Among 9 crystals of the WC type, a crystal with a lattice parameter c of 3.37 Å, within 0.06 Å, was sought. The lattice parameter c was calculated for one candidate at a time with vdW-DF-C09 in SIESTA.

The mean atomic mass of each candidate, known beforehand, is listed below.

```
candidate  mean atomic mass (u)
NbP                       61.94
TaC                       96.48
NbC                       52.46
NiPt                     126.89
RhW                      143.38
RuW                      142.45
WC                        97.93
TaP                      105.96
MoP                       63.46
```

Within crystals of the WC type, earlier results link a higher mean atomic mass to a larger lattice parameter c in most cases. The candidates were chosen on this basis.

For MoP, the first candidate, the calculated lattice parameter c is 3.20 Å.

This is below the target, so a crystal with a higher mean atomic mass was chosen next: TaC, whose mean atomic mass is 96.48 u. It gives 2.86 Å.

The result for TaC moved away from the target, contrary to the rule of thumb, so the mean atomic mass alone does not determine the outcome. The search was continued. To raise the result, a candidate with a higher mean atomic mass was selected: NiPt, with 126.89 u. It gives 4.21 Å.

A straight line through the last two results puts the target at a mean atomic mass of about 107.97 u. Of the remaining candidates, TaP (105.96 u) comes nearest and gives 3.33 Å.

The result matches the target of 3.37 Å within the tolerance, so this is the crystal sought.